# Share of Na replaced by Ag as a control on the density of Na3P (ReO3 type)

We sought the share of Na replaced by Ag at which the density of Na3P (ReO3 type) reached 4.745 g/cm³ to within 0.300 g/cm³, using r2SCAN calculations in VASP. Runs were possible only at 0, 22.2, 55.6, 77.8 and 100 %.

The search began at 100 %, with a result of 5.502 g/cm³. With the first run at one end of the range and its value too high, the remaining settings all lay on one side. We ran 55.6 % next and obtained 3.116 g/cm³. Following a straight line through the previous two runs to about 86 %, we ran at the nearest setting, 77.8 %, and obtained 4.214 g/cm³. No available setting reached the target of 4.745 g/cm³ within the tolerance. It lay between the results for the neighbouring settings 77.8 % and 100 %, of which 77.8 % was closer at 4.214 g/cm³. Drawing a straight line between the two gave about 87 %.